Among 16 crystals that contain carbon, one is sought whose density is 1.90 g/cm³, within 0.40 g/cm³. Each candidate is calculated in turn, using MACE-MPA-0 in MACE 0.3.16. For each candidate, the known mean atomic mass is listed below.

| candidate | structure | mean atomic mass (u) |
|---|---|---|
| Si3SnC4 | P3m1 | 31 |
| Ta4SiC3 | Pm-3m | 98 |
| Al2Co6C | P4/mmm | 47 |
| Ti2TaCrC4 | Cmmm | 47 |
| TiCrCN | R3m | 31 |
| Zr3AlC2 | P6_3/mmc | 54 |
| TaCrAlC | P6_3mc | 68 |
| Ta2NbC3 | I4/mmm | 82 |
| TiAlMoC | P6_3mc | 46 |
| Hf5C2N3 | I4/mmm | 96 |
| Si3CO8 | Fmm2 | 19 |
| Pb6C5 | C2/m | 118 |
| ZrNbC2 | Pmmn | 52 |
| Hf6CO | P312 | 137 |
| VMoC2 | P4/mmm | 43 |
| Si7Ge3C4 | Imm2 | 33 |

Earlier results for crystals that contain carbon show that those with a higher mean atomic mass mostly have a higher density. This guides the choice. The first candidate is TiAlMoC. Its density comes out as 5.68 g/cm³. Since this is too high, Si3CO8 is chosen next. Its mean atomic mass, 19 u, is lower. It gives 1.98 g/cm³. The value is close enough to 1.90 g/cm³. This crystal is therefore the answer.